What we set out to find was the pressure that brought the band gap of KSc2CuO4 (C2/m) to 2.630 eV within 0.007 eV, using PBEsol calculations in Quantum ESPRESSO. Only the settings 0, 2, 4 and 8 GPa are admissible for the calculations.

The first run, at 4 GPa, gave 2.721 eV.

Since the result was too high and one run said nothing about the direction, the next run went at 0 GPa. It came out at 2.626 eV.

That fell inside the tolerance, and we were done after two runs.